**Matching a wanted minimum direct gap among crystals that contain cadmium**

Which of 10 crystals that contain cadmium has a minimum direct gap of 0.9 eV, within 0.1 eV? To answer this, the candidates are calculated one at a time with BLYP in SIESTA 5.4.2. Before these calculations, the structures were relaxed with PBEsol. The mean atomic mass is already known for all candidates. It is given in the table below.

| candidate | structure | mean atomic mass (u) |
|---|---|---|
| Mg5CdO6 | Cmmm | 27.49 |
| BaCdPF | P4/nmm | 74.93 |
| In2CdSe4 | spinel | 93.99 |
| Zn3CdO4 | P3m1 | 46.57 |
| Lu2CdSe4 | spinel | 111.18 |
| MgCdSeS | P3m1 | 61.94 |
| Y2CdSe4 | spinel | 86.59 |
| Al2CdSe4 | spinel | 68.89 |
| CdPb6Se7 | R-3m | 136.31 |
| Sc2CdSe4 | spinel | 74.03 |

Among crystals that contain cadmium, the mean atomic mass and the minimum direct gap mostly move in opposite directions. So a higher mean atomic mass points to a smaller minimum direct gap. This guides the next choice.

1. The search begins with Al2CdSe4, which gives 1.7 eV.
2. This is too high. So the next candidate should have a higher mean atomic mass. It is In2CdSe4, with a mean atomic mass of 93.99 u. It gives 0.3 eV.
3. On a straight line through the last two points, the target lies at a mean atomic mass of about 83.23 u. Y2CdSe4, with 86.59 u, is nearest among those left. Its result is 0.7 eV.
4. By a linear estimate, the target needs a mean atomic mass of about 82.89 u. Among the remaining crystals, BaCdPF is closest (74.93 u). It gives 1.2 eV.

No crystal met the target. The search rule and the computed values together suggest a mean atomic mass of 74.93 u to 86.59 u. Every untried candidate lies outside this range. In total, four runs were made. The closest result was 0.7 eV, obtained for Y2CdSe4.